The question is at which pressure the lattice parameter c of AuSi4 (Ccce) comes to 5.6022 Å to within 0.0070 Å. It is answered by calculations with PBEsol in VASP 6.6.1. The available settings are limited to 0, 2.5, 5 and 10 GPa, and each run uses one of these.

The first run is made at 0 GPa and gives 5.6373 Å.

The current result is too high. It is known that pressure usually shortens the lattice parameters, so the search moves to 2.5 GPa, where the value is 5.5997 Å.

That lies within the tolerance, and no further runs are needed.